Which of 12 films with (100) faces that contain sulfur has an ionisation energy of 5.75 eV, within 0.04 eV? The ionisation energy is calculated for one candidate at a time. The calculations use PBE in GPAW 26.7.0.

For each candidate, the mean nearest-neighbour distance has already been calculated. The values are collected below.

\begin{tabular}{lrrr}
\hline
candidate & crystal structure & film & mean nearest-neighbour distance (Å) \\
\hline
In2SeS2(100) & C2 & 19.8 Å & 2.579 \\
Zn2CdSeS2(100) & Imm2 & 6.0 Å & 2.380 \\
AlGaS3(100) & C2/m & 22.7 Å & 2.331 \\
BaZrS3(100) & Pnma & 10.8 Å & 2.610 \\
Pb6SeS5(100) & C2/m & 12.8 Å & 2.777 \\
CsGaS2(100) & C2/c & 10.7 Å & 2.597 \\
ZnCd2S3(100) & I-4m2 & 4.1 Å & 2.377 \\
CdBiS2Br(100) & C2/m & 6.6 Å & 2.591 \\
Li3PS4(100) & I-42m & 8.4 Å & 2.171 \\
In2SeS(100) & Pmn2\_1 & 8.2 Å & 2.533 \\
Sn2SeS(100) & Pmn2\_1 & 6.2 Å & 2.570 \\
Ge4Se5S3(100) & C2 & 10.2 Å & 2.315 \\
\hline
\end{tabular}

The choice is guided by earlier results. In films with (100) faces that contain sulfur, the mean nearest-neighbour distance and the ionisation energy mostly move in opposite directions. A larger mean nearest-neighbour distance points to a lower ionisation energy.

1. The first calculation is for In2SeS2(100). It gives an ionisation energy of 5.93 eV.
2. The value is too high. The next crystal, BaZrS3(100), has a larger mean nearest-neighbour distance: 2.610 Å. It gives 5.76 eV.

The value lies within the tolerance. The crystal we wanted has been found.